Searching crystals of space group Immm for a chosen longitudinal speed of sound

Which of 12 crystals of space group Immm has a longitudinal speed of sound of 6.483 km/s, within 0.200 km/s? We calculate the longitudinal speed of sound of one candidate at a time with PBEsol in the unnamed code.

Each candidate's mean nearest-neighbour distance comes from earlier calculations and appears in the table below.

```
candidate    mean nearest-neighbour distance (Å)
K5NaMnCl8                                 2.7865
Ta2VC3                                    2.1542
Sc2AlN3                                   2.1248
Sc2InN3                                   2.2215
VCo2                                      2.4652
Nb2NiSi2                                  2.4076
HfVSn2O8                                  1.9867
AlIn2Fe3Co6                               2.4534
Mg2SnSe3                                  2.7467
Y3In2N5                                   2.3804
Sr2CuO3                                   2.1162
Sc2GaN3                                   2.1671
```

For crystals of space group Immm, earlier results link the two properties in opposite directions: where the mean nearest-neighbour distance is larger, the longitudinal speed of sound is mostly lower. That pattern steers the search.

The search starts with Sc2GaN3. Its longitudinal speed of sound is 8.554 km/s.

Since the value lies above the target, we choose VCo2 for its larger mean nearest-neighbour distance, 2.4652 Å. Its result is 6.538 km/s.

This crystal fits the target, and the search finishes after two runs.